At which biaxial strain in the (010) plane does SiGe7 (Cm) attain a mean nearest-neighbour distance of 2.419 Å, within a tolerance of 0.002 Å? Calculations with PET-OMAD-S in UPET 0.3.1 are used to answer this. Calculations are available only at the following settings: -2, -1, 0, +1 and +2 %.

The first run, at 0 %, gives 2.426 Å. With the value too high, the relation that stretching a crystal usually moves its atoms apart determines the side on which to continue. The run at -2 % returns 2.401 Å. A straight line through the last two runs reaches the target at about -0.6 %. The nearest available setting is -1 %, which gives 2.414 Å. For the neighbouring settings -1 % and 0 %, the calculated values enclose the target of 2.419 Å. Neither is within the tolerance, so the search closes without a result. The closest value, 2.414 Å, belongs to -1 %, and a linear estimate places the target near -0.6 %.

All runs discussed in this section are collected in the following table, ordered as they were made.

| strain (%) | mean nearest-neighbour distance (Å) |
|---|---|
| 0 | 2.426 |
| -2 | 2.401 |
| -1 | 2.414 |